**Dependence of the longitudinal speed of sound of NaI (rock salt) on share of Na replaced by K**

This experiment determines, with PBEsol in Quantum ESPRESSO, the share of Na replaced by K at which NaI (rock salt) has a longitudinal speed of sound within 0.01 km/s of 2.59 km/s. Only the settings 0, 25, 50, 75 and 100 % are available for the calculations.

Run 1, at 0 %, gives 2.78 km/s.
The first run used an end setting of the range and its result was too high, so only settings on one side remain. The next is 25 %, which gives 2.71 km/s.
Estimate (straight line through the last two runs): about 68 %. Next run at 75 %, nearest available. Result: 2.59 km/s.
The value is within the tolerance, which ends the search after three runs.